To find the strain along [0001] under uniaxial stress at which Mg2ZnO3 (P-3m1) attains a minimum optical phonon frequency of 141.87 cm⁻¹, within 0.70 cm⁻¹, we performed a series of r2SCAN+D4 calculations with the unnamed plane-wave code. Since runs are possible only at -1.6, -0.8, 0, +0.8 and +1.6 %, the answer is restricted to these values.

The first calculation, at 0 %, gives 144.16 cm⁻¹.
This value is too high, and since a single run does not show in which direction to proceed, a second calculation was performed at +0.8 %, giving 140.50 cm⁻¹.
The target of 141.87 cm⁻¹ falls between the results obtained at 0 % and +0.8 %, which are neighbours among the available settings. Neither result is within the tolerance, however, and the search therefore found no setting. The closest is +0.8 %, which gave 140.50 cm⁻¹, while linear interpolation puts the crossing at about +0.50 %.